Question: which of 10 crystals of space group P-4m2 that contain selenium has a maximum zone-centre phonon frequency without LO shift of 226 cm⁻¹, within 3 cm⁻¹? The maximum zone-centre phonon frequency without LO shift is calculated for one candidate at a time with PBE in CP2K.

Candidates and their mean nearest-neighbour distance from prior calculations:

| candidate | mean nearest-neighbour distance (Å) |
|---|---|
| ZrHf3Se8 | 2.679 |
| HfTiSe4 | 2.634 |
| CdPbSe2 | 2.787 |
| ZrSnSe4 | 2.702 |
| LuTaSe4 | 2.683 |
| Pb2TeSe | 3.043 |
| ZrHfSe4 | 2.693 |
| Cd2SeS | 2.608 |
| HfSiSe4 | 2.558 |
| ZnCdSe2 | 2.554 |

Among crystals of space group P-4m2 that contain selenium, those with a larger mean nearest-neighbour distance have mostly had a lower maximum zone-centre phonon frequency without LO shift in earlier results. The choice follows this trend.

Starting with Cd2SeS, the maximum zone-centre phonon frequency without LO shift comes out as 236 cm⁻¹. A larger mean nearest-neighbour distance should lower the result. Candidate HfTiSe4 (2.634 Å) gives 227 cm⁻¹. This crystal meets the target within tolerance, found after two runs. End of search.